Calculations with GPAW at the HSE06@PBE level were used to find the pressure for which the band gap of LiNbO3 (R-3c) lies within 0.01 eV of 4.72 eV. The crystal structures were relaxed beforehand with a different method, PBEsol. Only a fixed set of settings could be run, namely 0, 4, 8, 12 and 16 GPa.

At 0 GPa, the first calculation yielded 4.55 eV. At the extreme setting used first, the result came out too low. This left settings on one side only, and the following run, at 8 GPa, gave 4.65 eV. According to a linear estimate, the target lies at about 13.6 GPa. The run at 12 GPa, as close to this as the settings allow, gave 4.69 eV. A linear estimate from the last two results puts the target near 15.0 GPa. I used the closest available setting, 16 GPa, which gave 4.72 eV. This falls within the tolerance, and the search was complete.